For Fe2Co (R32), the biaxial strain in the (0001) plane is changed until the density is 9.84 g/cm³, within 0.02 g/cm³. All runs are done with PBEsol in VASP. Only the values -2.25, -1.5, -0.75 and 0 % can be sampled in the calculations.

At 0 %, the first run gives 9.64 g/cm³. The last value was too low. It is known that stretching a crystal usually lowers its density. This points to −1.5 % as the next setting. The run gave 9.85 g/cm³. The value is within the tolerance. No further runs are needed. The search took two runs.